The task is to find the shear strain between [110] and [001] that gives HgSe (zinc blende) a mean nearest-neighbour distance of 2.630 Å, to within 0.001 Å. The runs use Stillinger-Weber in LAMMPS 22 Jul 2025. Calculations are available only at the following settings: 0, +1.2, +2.4 and +3.6 %.

The first run, at 0 %, gives 2.634 Å.

Starting at an extreme setting gave a value above the target. The remaining candidates therefore all lie on one side, and +2.4 % is tried next. The result is 2.626 Å.

A straight line through the last two runs reaches the target at about +1.2 %. The nearest available setting is +1.2 %, which gives 2.630 Å.

This lies within the tolerance of the target, so the search ends after three runs.